The task: find, among 9 films with (100) faces, a crystal whose ionisation energy equals 4.8 eV to within 0.1 eV. WC calculations in GPAW 26.7.0 handle one candidate at a time. A relaxation with PBE provides the crystal structures used here. We start from the band gap of the candidates, which earlier calculations provide and the following table shows.

```
candidate        crystal structure                   film  band gap (eV)
Al3AsP2(100)                  Imm2                 11.8 Å           1.11
AlGa2P2N(100)                 Imm2                  7.3 Å           0.42
Ga4InAs5(100)                 Imm2                  4.1 Å           1.50
SnSiO4(100)                      –  9 Å, O at the surface           1.66
Si2GeC(100)                 Pmn2_1                  8.6 Å           0.37
SiGe4(100)                    C2/m       17.4 Å, H-capped           0.55
AlGa2Sb2As(100)               Imm2                  4.3 Å           0.86
AlGaO3(100)                   C2/m                  5.9 Å           2.87
Ga3In2P5(100)                 Imm2                  6.0 Å           0.67
```

Among films with (100) faces, a larger band gap mostly goes with a higher ionisation energy, according to earlier results. This guides our choice of candidates.

The first candidate is Ga4InAs5(100), and its ionisation energy comes out as 5.3 eV. That is too high, so we take a crystal with a smaller band gap: Al3AsP2(100), with 1.11 eV. It gives 5.6 eV. The result for Al3AsP2(100) moves away from the target, against the rule of thumb, so the band gap is not all that counts. The search continues. We need a smaller band gap and take AlGa2P2N(100), with 0.42 eV. It returns 5.2 eV. We need a smaller band gap and take Si2GeC(100), with 0.37 eV. It returns 4.7 eV. With this the target 4.8 eV is reached, and this crystal is our answer. The search uses four runs.